We look among 13 crystals that contain caesium for a minimum direct gap of 4.1 eV within 0.2 eV, calculating one candidate after another with PBEsol in FLEUR MaX-R8.1. Each structure was first relaxed with PBE.

Already available for all candidates is the mean atomic mass:

\begin{tabular}{lrr}
\hline
candidate & structure & mean atomic mass (u) \\
\hline
Cs3Tl2Cl5 & P4/mmm & 98 \\
CsSnBrCl2 & P4/mmm & 80 \\
CsCdF3 & cubic perovskite & 60 \\
CsMgCl3 & P6\_3/mmc & 53 \\
Cs5RbBr6 & P2/m & 102 \\
Cs2GePbI6 & P4/mmm & 131 \\
Cs2SnI6 & Fm-3m & 127 \\
CsPbF3 & cubic perovskite & 79 \\
Cs5RbCl6 & P2/m & 80 \\
CsGeBr3 & R3m & 89 \\
Cs4I3Br & Im-3m & 124 \\
Cs2NaBiF6 & Fm-3m & 61 \\
CsPbI3 & cubic perovskite & 144 \\
\hline
\end{tabular}

Guide: for crystals that contain caesium, earlier results show a smaller minimum direct gap mostly where the mean atomic mass is higher. The first candidate is CsPbF3, with a minimum direct gap of 2.8 eV. Below the target, so a lower mean atomic mass is needed: CsCdF3, at 60 u, gives 4.0 eV. CsCdF3 gives 4.0 eV and meets the target. Total: two runs.